Matching a wanted effective electron mass within crystals that contain aluminium

Which of 13 crystals that contain aluminium has an effective electron mass of 0.350 mₑ, within 0.006 mₑ? Candidates are calculated one at a time, using GLLB-SC in GPAW 26.7.0. Before these calculations, each structure was relaxed with PBEsol. Known values of the minimum direct gap, from earlier calculations, are as follows:

| candidate | minimum direct gap (eV) |
|---|---|
| AlBiO3 (R3m) | 5.084 |
| Al3GaP4 (P-43m) | 2.774 |
| Al2GaP3 (P3m1) | 3.277 |
| Al4GaInSb6 (P3m1) | 0.669 |
| CdAl2O4 (spinel) | 5.056 |
| NaAlTe2 (I4/mcm) | 2.699 |
| AlGaO3 (R-3) | 6.772 |
| Al2O3 (R-3c) | 9.610 |
| Al3InP4 (P-43m) | 2.961 |
| Al2InBN4 (P-42m) | 3.402 |
| AlGaO3 (P2_1) | 6.658 |
| Al2GaN3 (P-3m1) | 5.780 |
| AlGaIn2O6 (R3) | 4.308 |

Among crystals that contain aluminium, a larger minimum direct gap mostly goes with a larger effective electron mass. Earlier results show this. The choice of candidate follows it. The opening candidate, Al2InBN4, yields 0.277 mₑ. That is too low. The next candidate has a larger minimum direct gap: AlBiO3, at 5.084 eV. It gives 0.354 mₑ. This crystal fits the requirement. No further candidates are needed.